## A search among crystals of space group R-3m for a chosen elastic constant C11

Among 10 crystals of space group R-3m, we look for an elastic constant C11 of 311.71 GPa, within 10.00 GPa. Calculations with LDA in VASP test the candidates one after another.

The volume per atom of every candidate is known from earlier calculations. Here they are.

| candidate | volume per atom (Å³) |
|---|---|
| RbYTe2 | 34.7 |
| Cs2ICl | 44.6 |
| NaBiF4 | 14.1 |
| LiAlTe2 | 23.1 |
| SrCdO2 | 14.2 |
| NaYSe2 | 24.0 |
| NaInO2 | 12.0 |
| NaCoO2 | 8.9 |
| SrCaO2 | 14.7 |
| NaRhO2 | 10.3 |

The choice is guided by earlier results. In crystals of space group R-3m, a larger volume per atom mostly comes with a lower elastic constant C11.

Candidate one is NaInO2. Its calculated elastic constant C11 is 243.29 GPa. Below target, so the search turns to a smaller volume per atom. NaCoO2 has 8.9 Å³ and gives 366.60 GPa. Next comes a linear estimate: a volume per atom of about 10.3 Å³. That points to NaRhO2, whose volume per atom is 10.3 Å³. It gives 309.52 GPa. Close enough. This is the crystal with a result near 311.71 GPa, and no more candidates are needed.